**Which of the crystals of space group I4/mmm has the wanted shear modulus**

The task is to find, among 9 crystals of space group I4/mmm, one with a shear modulus of 91 GPa, within 3 GPa. Candidates are calculated one by one with r2SCAN in the unnamed plane-wave code.

The table lists the volume per atom of each candidate from earlier calculations.

| candidate | volume per atom (Å³) |
|---|---|
| Sc2FeGe2Sn4 | 21.23 |
| TiMo2 | 15.70 |
| Cu2PtRh | 13.12 |
| Hf2Nb2C3 | 13.37 |
| CuPt8 | 14.91 |
| Zr3HfN4 | 11.94 |
| Lu3InN4 | 13.21 |
| Ni8W | 10.93 |
| Cr2Pd5Pt | 14.72 |

Earlier work on crystals of space group I4/mmm links volume per atom to shear modulus. A larger volume per atom mostly comes with a lower shear modulus. The choice of candidates follows this.

First comes Zr3HfN4. The calculated shear modulus is 161 GPa.

Too high. Next comes TiMo2, whose volume per atom is larger at 15.70 Å³. Its result is 91 GPa.

Its result meets the target of 91 GPa. This crystal is the answer.